Finding the biaxial strain in the (100) plane at which AlGa3O6 (Cm) reaches a target minimum direct gap

This section seeks the biaxial strain in the (100) plane that brings the minimum direct gap of AlGa3O6 (Cm) to 2.656 eV, within 0.006 eV. The calculations are done with PBE in VASP. Only the settings -2.4, -1.6, -0.8 and 0 % were available for the runs.

A first run is made at 0 % and gives 2.577 eV.

Because the opening run already used the outermost setting and came out too low, the search could move in one direction only. The next run used -0.8 %, with the result 2.613 eV.

Linear estimation from the last two runs gives about -1.76 %. Of the available settings, -1.6 % lies nearest, and it yields 2.645 eV.

Moving on in the same direction, the next run is at -2.4 % and gives 2.674 eV.

The search ends without a match. Between -2.4 % and -1.6 %, which are neighbours among the available settings, the result passes the target of 2.656 eV, yet both values stay outside the tolerance. Of the two, -1.6 % comes closest, at 2.645 eV, and linear interpolation places the target near -1.90 %.